The task is to find a strain along [0001] under uniaxial stress for NaLiNb2O6 (R3). At that strain along [0001] under uniaxial stress, the band gap should be 3.301 eV, within 0.006 eV. Calculations with PBE in VASP 6.6.1 answer this. The settings at which a calculation may be performed are restricted to -3, -1.5, 0, +1.5 and +3 %.

The first run is at +1.5 %. It gives 3.267 eV. Too low so far. One point cannot show the trend. The next run is at 0 %, and it gives 3.240 eV.

A linear estimate puts the target near +3.4 %. The nearest setting available is +3 %. There the result is 3.304 eV. The target is 3.301 eV, and this is within the tolerance. We stop here.